The task is to find a crystal with a defect formation energy of 0.947 eV, within 0.100 eV, among 11 point defects in crystals that contain cadmium. Each candidate is calculated separately with PBEsol in VASP 6.6.1. For each candidate, the maximum shift of a host atom is already known from previous calculations. The table below shows these values.

```
candidate,crystal structure,defect,max. shift of a host atom (Å)
Al2CdS4,I-4,"S vacancy, cell of 34 atoms",0.8
BaCd2Sb2,P-3m1,"Cd interstitial, cell of 31 atoms",0.1
CdSnSb2,R3m,"Sb vacancy (next to 1 Cd and 3 Sn), cell of 27 atoms",0.5
MgZn2CdO4,P3m1,"Mg-on-Zn antisite (site 2 of 2), cell of 32 atoms",0.0
Cd2SiGeAs4,I-4,"Si vacancy, cell of 31 atoms",0.6
CdSnTe2,R-3m,"Sn vacancy, cell of 27 atoms",0.1
CsYCdSe3,Cmcm,"Cd vacancy, cell of 35 atoms",0.4
ZnCd2HgTe4,P3m1,"Cd-on-Zn antisite, cell of 32 atoms",0.1
Zn3CdO4,P3m1,"Zn interstitial, cell of 33 atoms",1.3
GaCd2AgSe4,Pmn2_1,"Ag vacancy, cell of 31 atoms",0.3
CdHgSeS,R3m,"Hg-on-Se antisite, −3% biaxial strain in the (0001) plane, cell of 28 atoms",0.8
```

Among point defects in crystals that contain cadmium, a larger maximum shift of a host atom has mostly gone with a higher defect formation energy in earlier results. The search uses this to choose among the candidates. A first calculation for the Sb vacancy in CdSnSb2 gives a defect formation energy of 1.310 eV. The next candidate, the Cd vacancy in CsYCdSe3, has a smaller maximum shift of a host atom of 0.4 Å, since the last result was too high. It gives 3.086 eV. Against the rule of thumb, the Cd vacancy in CsYCdSe3 lies further from the target than before. The maximum shift of a host atom is therefore not the only influence. The search goes on. Since the value is too high, the next candidate should have a smaller maximum shift of a host atom. For the Mg-on-Zn antisite in MgZn2CdO4 (0.0 Å), the result is -2.487 eV. A linear estimate gives a maximum shift of a host atom of about 0.2 Å for the target. Of the candidates left, the Ag vacancy in GaCd2AgSe4 lies closest, at 0.3 Å. It gives 0.984 eV. This meets the target of 0.947 eV within the tolerance. The crystal sought has been found after four runs.